## Searching among films with (110) faces that contain boron for a target surface energy

Which of 16 films with (110) faces that contain boron has a surface energy of 2.56 J/m², within 0.04 J/m²? To find out, the surface energy was calculated for one candidate after another with MACE-MPA-0 in MACE.

The mean nearest-neighbour distance of each candidate is already known from earlier calculations and is listed in the table below.

| candidate | crystal structure | film | mean nearest-neighbour distance (Å) |
|---|---|---|---|
| BN(110) | zinc blende | 3.8 Å | 1.49 |
| BaB6(110) | Pm-3m | 12.0 Å | 1.91 |
| MnFeB8(110) | P2/m | 5.0 Å | 1.74 |
| Fe3CoB2(110) | Fmm2 | 3.6 Å | 2.01 |
| CrB(110) | I4_1/amd | 6.1 Å | 1.92 |
| FeCoNi2B2(110) | Fmm2 | 5.4 Å | 2.04 |
| MnCoB4(110) | Pmm2 | 7.1 Å | 1.80 |
| VMnB8(110) | P2/m | 9.8 Å | 1.79 |
| ScBN2(110) | C2/m | 7.8 Å | 1.59 |
| MoB4(110) | Immm | 7.6 Å | 1.86 |
| CrB4(110) | Immm | 7.3 Å | 1.78 |
| CrFeB8(110) | P2/m | 9.9 Å | 1.77 |
| BP(110) | zinc blende | 20.9 Å | 1.94 |
| CoNi3B2(110) | Fmm2 | 3.6 Å | 1.96 |
| MnCoNi2B2(110) | Fmm2 | 5.4 Å | 2.04 |
| AlRe2B2(110) | Cmmm | 11.7 Å | 2.07 |

In earlier results for films with (110) faces that contain boron, the mean nearest-neighbour distance and the surface energy mostly rise together, with a larger mean nearest-neighbour distance going with a higher surface energy, and this guided the choice.

1. For the first candidate, ScBN2(110), the surface energy is 0.21 J/m².
2. The value is below the target, so the next candidate has a larger mean nearest-neighbour distance. This is AlRe2B2(110) (2.07 Å), which gives 2.57 J/m².

As this falls within the tolerance, this crystal is the one sought, and no further crystals were examined.